## A search among crystals of two elements for a chosen density

Among 15 crystals of two elements, I wanted to find one with a density of 11.01 g/cm³, allowing 0.20 g/cm³. Rather than calculating all of them, I computed the density with CHGNet 0.3.0 in the chgnet package for one candidate after another.

The table below gives the mean atomic mass of every candidate, which was known before the search began.

| candidate | mean atomic mass (u) |
|---|---|
| TiO2 (P6_222) | 26.62 |
| EuSi2 (I4_1/amd) | 69.38 |
| TiGa3 (I4/mmm) | 64.26 |
| CaH2 (Pnma) | 14.03 |
| AuSn (NiAs type) | 157.84 |
| RuSe2 (Pnnm) | 86.34 |
| Al2Se3 (Cc) | 58.18 |
| SiPb (rock salt) | 117.64 |
| CaAl2 (cubic Laves) | 31.35 |
| CeO2 (fluorite) | 57.37 |
| PdTe2 (CdI2 type) | 120.54 |
| BaS (rock salt) | 84.70 |
| BaCd (CsCl type) | 124.87 |
| HfO2 (I4_1/amd) | 70.16 |
| VFe (CsCl type) | 53.39 |

Among crystals of two elements, a higher mean atomic mass has mostly gone together with a higher density in earlier results, and I let this guide my choice.

For SiPb, the first candidate, I obtain 7.35 g/cm³. As the value is too low, I went on to AuSn, whose mean atomic mass of 157.84 u is higher. The calculation gives 10.91 g/cm³. I stop here, since this crystal meets the target of 11.01 g/cm³.